Adjusting biaxial strain in the (001) plane to reach a target density in TiNb3CN3 (P4/mmm)

The aim is to find the biaxial strain in the (001) plane at which the density of TiNb3CN3 (P4/mmm) reaches 7.678 g/cm³, within 0.020 g/cm³, using r2SCAN calculations in VASP 6.6.1. At present, the calculations can be carried out at -2, -1, 0, +1 and +2 % only.

A first run at +1 % comes out at 7.362 g/cm³.

So far the result is too low. It is known that stretching a crystal usually lowers its density. Following this, the search moves to 0 % and obtains 7.457 g/cm³.

From the last two runs, a straight line puts the target at about -2.3 %. Closest to that is -2 %, with a result of 7.684 g/cm³.

Here the result falls within the tolerance around the target 7.678 g/cm³, and the search ends.